### Worked example: tuning the lattice parameter a of HfZnP2 (R3m) through the pressure

The task in this exercise is to find the pressure that brings the lattice parameter a of HfZnP2 (R3m) to 4.0290 Å, to within 0.0040 Å, using PBE as implemented in VASP 6.6.1. Calculations are available only at the following settings: 0, 1, 2 and 4 GPa.

At 0 GPa, the first result is 4.0592 Å. The value so far is too high. Because pressure usually shortens the lattice parameters, the next setting should lie on the side this indicates, so we try 2 GPa. It gives 4.0218 Å.

With the target between the values for 0 GPa and 2 GPa, we choose 1 GPa in between and find 4.0399 Å. Between the neighbouring settings 1 GPa and 2 GPa lies the target, 4.0290 Å, but neither result is within the tolerance. The search therefore ends without a match. The closest is 2 GPa, giving 4.0218 Å. Interpolating in a straight line gives about 1.6 GPa.